The goal is a minimum direct gap of 1.06 eV for InAlN2 (P3m1), with a tolerance of 0.01 eV, and the setting we vary is the biaxial strain in the (11-20) plane. Each run is a PBE+D3(BJ) calculation in Quantum ESPRESSO. Just so it's clear, the relaxation of the structures was done earlier, with PBEsol. Runs exist for -2, -1, 0, +1 and +2 %. Those are the only settings we can pick from.

At 0 %, the first calculation comes out at 1.02 eV. That's too low, but one run doesn't tell us which way to go, so we try +1 % next. It gives 0.89 eV. Wrong direction. So we switch to the other side and try -1 %, which gives 1.06 eV. This is close enough to the target of 1.06 eV, and we can stop.